What strain along [11-20] under uniaxial stress gives Ga4In2SbAs5 (P3m1) the wanted uniaxial stress

Target for Ga4In2SbAs5 (P3m1): a uniaxial stress of −1.56 GPa, within 0.20 GPa. I vary the strain along [11-20] under uniaxial stress and calculate each setting with PBE in SIESTA 5.4.2. The settings available to me are -2, -1, +1 and +2 %, and no others.

At +2 % the first run gives 1.49 GPa. More stretching needs more tensile stress. With the current value too high, that points me to +1 %, and the run there gives 0.79 GPa.

The linear estimate from the last two runs is about −2.4 %. Nearest setting available: −2 %. Result: −1.58 GPa. That is inside the tolerance, and I need no further runs.